**Biaxial strain in the (001) plane as a control on the volume per atom of CuPb2TeO6 (I4/m)**

At which biaxial strain in the (001) plane would the volume per atom of CuPb2TeO6 (I4/m) come to 13.08 Å³, within 0.01 Å³? We answered this with r2SCAN runs in the unnamed code. Only the settings -1, 0, +1 and +2 % were accessible to the calculations.

A first run at 0 % gave 12.95 Å³. The value was too low. Since stretching a crystal usually gives it more volume, the next run used +2 %, which gave 13.08 Å³. That result lay close enough to the target of 13.08 Å³, so no further runs were made.